The question here is which of 14 crystals of three elements has a maximum zone-centre phonon frequency without LO shift of 215.8 cm⁻¹, within 20.0 cm⁻¹. The maximum zone-centre phonon frequency without LO shift was calculated with SevenNet-l3i5 in SevenNet, for one candidate at a time.

The following table lists the volume per atom of each candidate, taken from earlier calculations.

```
candidate     structure  volume per atom (Å³)
GaCuO2              R3m                12.388
ScGaO3              R32                11.017
Zn4TeSe3           P3m1                25.201
ThPtSn     half-Heusler                26.462
Lu3AlO6              Pm                13.054
Mg2GeO4           I-42d                12.533
LiNbS3              R-3                20.192
Lu2YF9            P-3m1                14.270
TiTeO4             Cmmm                12.388
Fe3CoNi8           Pmmm                11.029
Li2GaAu           F-43m                15.440
Cs2RbBr3         I4/mmm                48.462
CaPd2Si2         I4/mmm                17.736
Ga3As2P            Imm2                22.648
```

Earlier results for crystals of three elements show that those with a larger volume per atom mostly have a lower maximum zone-centre phonon frequency without LO shift. We use this to guide the choice of candidates.

We started with LiNbS3, which gives 371.8 cm⁻¹.

The value lies above the target. A crystal with a larger volume per atom is therefore next: ThPtSn, whose volume per atom is 26.462 Å³. It gives 137.7 cm⁻¹.

Fitting a straight line to the last two results gives a volume per atom of about 24.370 Å³ for the target. The next candidate is Zn4TeSe3 (25.201 Å³), the nearest one remaining, which gives 207.0 cm⁻¹.

The search is complete: this is the crystal being looked for.